### Selection of a crystal with a target density from crystals of space group Cmmm

The target is a density of 7.4 g/cm³, within 0.1 g/cm³, among 8 crystals of space group Cmmm. The density is obtained for one candidate at a time from r2SCAN calculations in VASP.

The table below lists the candidates together with their mean atomic masses, which are already known.

```
candidate   mean atomic mass (u)
LiTi3O4                       27
In3Ni2Cu                      88
HfSiO4                        45
TiSiGe2O8                     29
VGaO4                         31
TaW7                         183
La3Al2FeO9                    45
VAlO4                         24
```

In earlier results for crystals of space group Cmmm, the mean atomic mass and the density mostly rise together: a higher mean atomic mass goes with a higher density. This is used to select candidates.

The search begins with VGaO4, which gives 5.2 g/cm³. As the value falls short of the target, the next candidate is chosen with a higher mean atomic mass. This is HfSiO4 (45 u), which yields 7.4 g/cm³. This crystal is therefore the one sought, and the search ends.